The target is a formation energy of 0.17 eV/atom, with a tolerance of 0.02 eV/atom. There are 8 crystals that contain germanium to choose from. We calculate them one at a time, with PBE in CP2K.

Earlier calculations give the volume per atom of each candidate. The table below lists these values.

| candidate | structure | volume per atom (Å³) |
|---|---|---|
| Si3Ge3SnC | Amm2 | 19.22 |
| Si7Ge | R3 | 18.84 |
| Ca2HfGeO6 | P4/mmm | 12.41 |
| CoIrGe2 | P2_1 | 14.37 |
| Ni3PdSiGe3 | Pm | 14.29 |
| CoIrSiGe | Pmm2 | 13.45 |
| Zn6SiGeO2 | Imm2 | 15.61 |
| Si5Ge5Pb2 | Pm | 25.15 |

Here is a useful pattern from earlier results. Among crystals that contain germanium, the formation energy is mostly higher when the volume per atom is larger. This guides the search.

The first candidate is Zn6SiGeO2. Its formation energy comes out as −0.22 eV/atom.

This result is too low. So we pick a crystal with a larger volume per atom. We choose Si7Ge, whose volume per atom is 18.84 Å³. It gives 0.17 eV/atom.

This is the crystal we were looking for. The search stops here.